We look among 15 crystals that contain sulfur for one with a band gap of 1.7 eV, within 0.1 eV. The band gap is calculated with PBEsol0 in PySCF, one candidate after another. Before these calculations, the structures were relaxed with a different method, PBE. The known values of the mean atomic mass for all candidates are collected in the table below.

```
candidate,structure,mean atomic mass (u)
Cd2HgS3,P3m1,86.9
CuAg2TeS3Cl,Cm,67.3
Cd2Hg2SeS3,Pmm2,100.1
Ge2SeS,Pmm2,64.1
SnPb3Te3S,P4/mmm,144.4
Zn2Hg2SeS3,Pmm2,88.4
Cd4SeS3,Pmm2,78.1
ZnCdHg2SeS3,Pmm2,94.3
Cd2SeS,R3m,84.0
Zn2SeS,R3m,60.4
AlGaCu2S4,P-3m1,44.0
Li3SbS4,P-43m,33.9
Cd2TeS,P-4m2,96.1
ZnCdSeS,Pm,72.2
Pb2SeS,Pmm2,131.4
```

For crystals that contain sulfur, earlier results indicate that the band gap is mostly smaller where the mean atomic mass is higher. The choice of candidates follows this trend.

For Zn2SeS, the first candidate, the calculation yields 2.8 eV.

To bring the value down, the next candidate is Cd2TeS, with a higher mean atomic mass, namely 96.1 u. Its result is 1.7 eV.

With this value inside the tolerance, the search is complete after two runs, and this crystal is the one sought.